The aim here is to find the pressure for which CdPbAs2 (P-4m2) has a mean nearest-neighbour distance of 2.58 Å, to within 0.01 Å. Calculations were carried out with SIESTA at the PBE level. Runs are available at 0, 2, 4 and 8 GPa and at no other settings.

We began at 0 GPa, which yields 2.69 Å. The current value is too high. As pressure usually brings the atoms closer together, the appropriate next setting is 4 GPa, and this yields 2.63 Å. The last two values, joined by a straight line, point to about 7.3 GPa. Since 8 GPa is the closest available setting, it was used next and gives 2.58 Å. This meets the target within the tolerance, and the search is therefore complete.